# Which of the films that contain sulfur has the wanted surface energy

Search among 10 films that contain sulfur for a surface energy of 0.599 J/m², tolerance 0.030 J/m². Each candidate run separately with LDA in VASP 6.6.1. The table lists the mean nearest-neighbour distance for each candidate. These values come from earlier calculations.

```
candidate       crystal structure    film  mean nearest-neighbour distance (Å)
MgZn4S5(11-20)                R3m   7.6 Å                               2.2597
Sb4Te3S3(010)                C2/m   8.1 Å                               2.5751
MgHgS2(11-20)                 R3m   6.1 Å                               2.3984
Au4S3O3(100)                   C2  17.1 Å                               2.0888
Na2S(110)            antifluorite  20.3 Å                               2.7359
Cd2SeS(110)                P4/mmm  10.9 Å                               2.6673
ZrSnS4(110)                  Imma   7.6 Å                               2.4329
IrSbS(010)                 Pmn2_1   9.8 Å                               2.3891
Zn4SeS3(11-20)               P3m1   7.6 Å                               2.2602
Zr2HfS6(11-20)              P-3m1   9.3 Å                               2.4683
```

We pick using a trend seen before in films that contain sulfur. Those with a larger mean nearest-neighbour distance mostly have a lower surface energy. The trend is not assumed beyond films that contain sulfur.

First candidate: Zr2HfS6(11-20). Surface energy: 0.317 J/m².

This is below the target, so a crystal with a smaller mean nearest-neighbour distance is next: IrSbS(010), with 2.3891 Å. It gives 2.058 J/m².

Linear estimate for mean nearest-neighbour distance: 2.4555 Å. ZrSnS4(110) is closest among those left, with 2.4329 Å. Value 0.510 J/m².

Linear estimate: mean nearest-neighbour distance near 2.4304 Å. Nearest remaining candidate is MgHgS2(11-20), at 2.3984 Å. Got 0.552 J/m².

Search stopped. The results so far and the search rule say the wanted crystal should have a mean nearest-neighbour distance between 2.3891 Å and 2.3984 Å. No untried candidate falls in that range. Closest result: MgHgS2(11-20), with 0.552 J/m².